Films with (110) faces that contain germanium: search for a set work function

Which of 12 films with (110) faces that contain germanium had a work function of 3.81 eV, to within 0.04 eV, was determined by calculating one candidate at a time with r2SCAN in the unnamed plane-wave code. Values of the mean nearest-neighbour distance, taken from earlier calculations, were available for all candidates and are listed below.

```
candidate	crystal structure	film	mean nearest-neighbour distance (Å)
TiNiGe2(110)	Pmn2_1	9.8 Å	2.42
W3Si3Ge2Sn(110)	–	14 Å, Sn at the surface	2.59
MoSiGe(110)	I4mm	11.6 Å	2.56
HfNiGe(110)	half-Heusler	10.2 Å	2.46
NiGe(110)	Pnma	8.7 Å	2.29
HfTiSi2Ge2(110)	F222	4.3 Å	2.57
ZrTiSi2Ge2(110)	F222	11.0 Å	2.58
ThGe2(110)	I4_1/amd	7.1 Å	2.73
TiNiGe(110)	half-Heusler	5.9 Å	2.37
GeN2(110)	Pa-3	5.0 Å	1.54
CoGe(110)	C2/m	10.6 Å	2.33
TiVSi2Ge2(110)	F222	6.2 Å	2.43
```

The choice of candidates followed earlier results for films with (110) faces that contain germanium, in which a larger mean nearest-neighbour distance mostly came with a smaller work function.

HfNiGe(110) was calculated first and gave 4.16 eV. The result exceeded the target, and ThGe2(110), whose mean nearest-neighbour distance was 2.73 Å, was chosen for its larger mean nearest-neighbour distance. It gave 3.83 eV. This was the crystal that had been looked for, and the search ended.